The aim is to find the biaxial strain in the (0001) plane at which the band gap of Al2Ga3InN6 (P3m1) reaches 0.924 eV, within 0.008 eV, using PBEsol calculations in GPAW 26.7.0. Before these calculations, all structures were relaxed with PBE. We can run the calculations at -2.4, -1.2, 0, +1.2 and +2.4 %, and at no other settings.

The search begins at 0 %, which gives 0.887 eV. Since the value is too low and a single run gives no direction, +2.4 % is tried next, with a result of 0.946 eV. The linear estimate through the last two points is about +1.5 %. At +1.2 %, the nearest setting available, the result is 0.926 eV. The search is complete after three runs, since the value meets the tolerance.